Finding a suitable Fermi velocity among crystals that contain tellurium

We ask which of 10 crystals that contain tellurium has a Fermi velocity of 8.1 ×10⁵ m/s, within 0.2 ×10⁵ m/s. The Fermi velocity is calculated with PBE in Quantum ESPRESSO, one candidate at a time. Earlier calculations provide the mean nearest-neighbour distance for all of the candidates, summarised in the table that follows.

| candidate | structure | mean nearest-neighbour distance (Å) |
|---|---|---|
| CuSnTeSe | R3m | 2.780 |
| AuSnTeSe | R3m | 2.888 |
| MnZnTe2 | P-3m1 | 2.893 |
| AgSnTeSe | R3m | 2.905 |
| GaTe | rock salt | 2.956 |
| In2TeS | R-3m | 2.947 |
| CrTe | NiAs type | 2.825 |
| AsTe | zinc blende | 2.873 |
| NiTe2 | CdI2 type | 2.611 |
| ZnTe | rock salt | 2.881 |

Among crystals that contain tellurium, a larger mean nearest-neighbour distance has mostly gone together with a higher Fermi velocity in earlier results, and the search makes use of this.

1. We begin with AuSnTeSe, for which the calculation gives 7.7 ×10⁵ m/s.
2. As the value is too low, the next candidate should have a larger mean nearest-neighbour distance. For AgSnTeSe, with 2.905 Å, the calculation gives 8.0 ×10⁵ m/s.

That crystal meets the target within the tolerance, so the search concludes here, having taken two runs.